Matching a wanted maximum zone-centre phonon frequency without LO shift within crystals that contain nitrogen

To find which of 11 crystals that contain nitrogen reaches a maximum zone-centre phonon frequency without LO shift of 586.4 cm⁻¹ (within 10.0 cm⁻¹), I ran PBEsol in the unnamed plane-wave code on one candidate after another. Here are the candidates with their known mean atomic mass:

| candidate | mean atomic mass (u) |
|---|---|
| Hf3MoN4 (Cmmm) | 85.9 |
| Al3GaInN5 (R3m) | 33.6 |
| ZrNb3CN3 (Amm2) | 53.0 |
| Ca3MgC4N8 (R-3m) | 19.0 |
| HfTi2NbN4 (C2/m) | 52.9 |
| HfNbMo2N4 (P3m1) | 64.9 |
| Ti5C2N3 (P-6m2) | 30.5 |
| Na2MnN2 (P-3m1) | 25.8 |
| TaNbN (P3m1) | 96.0 |
| Sc2Ga2As3N (I4/mmm) | 58.5 |
| TiNbN2 (P-3m1) | 42.2 |

Earlier results for crystals that contain nitrogen suggest that the maximum zone-centre phonon frequency without LO shift is mostly lower when the mean atomic mass is higher. That guided my choice.

I started with Al3GaInN5, which gives 826.0 cm⁻¹. Since the value is too high, the next choice is TiNbN2, whose mean atomic mass is higher at 42.2 u. The result is 691.2 cm⁻¹. Fitting a straight line to the last two results, the target should be at a mean atomic mass of roughly 48.9 u. The closest remaining candidate is HfTi2NbN4 (52.9 u), which gives 589.2 cm⁻¹. So this is the crystal I was looking for.